Selecting the pressure for a given volume per atom in TaCo2Ir (P4/mmm)

The aim is to determine the pressure at which the volume per atom of TaCo2Ir (P4/mmm) reaches 12.29 Å³ to within 0.03 Å³. The question is addressed through calculations with PBEsol in VASP. Runs were possible at 0, 5, 10 and 15 GPa only, and the discussion below is confined to these settings.

As a starting point, the calculation at 5 GPa gives 12.49 Å³. At 10 GPa, the calculation gives 12.30 Å³. This setting was selected because the preceding value was too high and because pressure lowers the volume per atom. With this result, the target of 12.29 Å³ is met within the tolerance, and the search concludes after two runs.